# Matching a required effective hole mass among crystals that contain aluminium

Goal: an effective hole mass of 0.21 mₑ, within 0.01 mₑ, among 11 crystals that contain aluminium. Candidates are run singly with HSE06 in the unnamed code. The calculations used structures previously relaxed with r2SCAN. The table lists the band gap of every candidate, taken from earlier calculations.

| candidate | structure | band gap (eV) |
|---|---|---|
| AlGa2InSb4 | P3m1 | 0.59 |
| Al5Sb4As | R3m | 1.07 |
| AlN | wurtzite | 5.60 |
| Al4CdAs4Se | R3m | 2.25 |
| Al4CdAs4Te | R3m | 1.43 |
| AlGa2In2Sb5 | I-4m2 | 0.72 |
| Al6SbAs3P2 | P3m1 | 1.13 |
| AlGa2In2As5 | I-4m2 | 1.09 |
| Al4CdAs4S | R3m | 2.27 |
| AlAs | wurtzite | 2.39 |
| AlGa2In2N5 | I-4m2 | 1.97 |

The choice is guided by earlier results for crystals that contain aluminium: where the band gap is larger, the effective hole mass is mostly larger as well. First run: AlGa2InSb4, giving 0.12 mₑ. To raise the value, Al4CdAs4Te (band gap 1.43 eV, so larger) is tried: 0.38 mₑ. A straight line through the last two results puts the target at a band gap of about 0.88 eV. Closest among those left is AlGa2In2Sb5 (0.72 eV), which gives 0.10 mₑ. From a straight line through the last two points, the target lies at a band gap of roughly 1.00 eV. Al5Sb4As, with 1.07 eV, comes closest and gives 0.22 mₑ. This is close enough to 0.21 mₑ. The crystal sought has been found after four runs.